Which of 10 crystals that contain oxygen has an effective electron mass of 2.76 mₑ, within 0.08 mₑ? Calculations with PBEsol in Quantum ESPRESSO, one candidate at a time, can find out. The atoms sit where a prior relaxation with r2SCAN placed them. Earlier calculations already give the minimum direct gap of each candidate, as the table shows.

```
candidate,minimum direct gap (eV)
BaTiSO2 (P4/mmm),0.84
KSn2BiO6 (Fm-3m),1.24
Al3InO6 (Pm),2.03
BaSn2PbO6 (P4/mmm),1.73
ZrO2 (C2/m),4.59
Sr2ZrHfO6 (P2_1/c),3.88
SrCaC2O6 (Pmc2_1),4.83
SnSiO4 (Pc),2.71
In2SiGeO7 (Cm),2.47
HfO2 (C2/m),5.30
```

Guided by earlier results for crystals that contain oxygen, the search relies on the finding that those with a larger minimum direct gap mostly show a larger effective electron mass.

Starting with Sr2ZrHfO6, the calculation gives 0.67 mₑ. To bring the value up, a crystal with a larger minimum direct gap is chosen: HfO2, at 5.30 eV. It gives 2.76 mₑ. This is the crystal the search was looking for, found after two runs.